# Screening crystals of space group P2_1 for a target degree of spin polarisation near the Fermi level

The question was which of these 8 crystals of space group P2_1 has a degree of spin polarisation near the Fermi level of 46.38 %, give or take 2.00 %. I ran the candidates one by one with r2SCAN in the unnamed plane-wave code. I didn't relax the structures with the method used here. They had been relaxed with PBE beforehand. The mean atomic mass is already known for every candidate. Here it is:

| candidate | mean atomic mass (u) |
|---|---|
| Mn2AlSb | 65 |
| Mn2SiGe | 53 |
| MnFeGe2 | 64 |
| MnCrAlSb | 64 |
| CrAlCuSb | 66 |
| Mn2AlAs | 53 |
| CrCoSi2 | 42 |
| InCo2Sb | 89 |

Among crystals of space group P2_1, a higher mean atomic mass mostly goes with a lower degree of spin polarisation near the Fermi level. That guides the choice here.

First up was Mn2AlSb. The result was 24.00 %.

The result was below the target. So I went to a lower mean atomic mass and chose Mn2SiGe (53 u). That gave 47.17 %.

This one fits, so I stopped here.